### Finding a crystal with a given formation energy among crystals that contain lead

The target is a formation energy of -0.925 eV/atom with a tolerance of 0.050 eV/atom, among 10 crystals that contain lead. Calculations use PBE in VASP 6.6.1, one candidate at a time.

The following table gives the mean atomic mass, already known, for each candidate.

| candidate | structure | mean atomic mass (u) |
|---|---|---|
| Mg2Pb3Se2S3 | R3m | 92.43 |
| MgCuPb2O4 | P4/mmm | 70.78 |
| BaAu2PbO4 | C2/m | 100.31 |
| MgZnPb6Se8 | P2/m | 122.79 |
| HoFe8Pb3 | C2/c | 102.77 |
| HgPb3Te4 | R-3m | 166.57 |
| Y3Mn8Pb4 | P6_3mc | 102.33 |
| Ag2SnPbSe4 | I-4 | 107.19 |
| Dy2CoPb4 | P4/nmm | 173.25 |
| TaRuPb2O6 | Fm-3m | 79.24 |

The choice follows a trend from earlier results for crystals that contain lead: where the mean atomic mass is higher, the formation energy is mostly higher as well. We begin with MgZnPb6Se8. Its formation energy comes out as -0.597 eV/atom. The result lies above the target. A crystal with a lower mean atomic mass comes next, HoFe8Pb3 (102.77 u), and gives 0.307 eV/atom. The rule of thumb fails for HoFe8Pb3, whose result is further from the target. Since the mean atomic mass does not tell the whole story, the search continues. To bring the value down, the next choice has a lower mean atomic mass: MgCuPb2O4, with 70.78 u, giving -0.942 eV/atom. That matches the target of -0.925 eV/atom, and the search among the crystals stops here.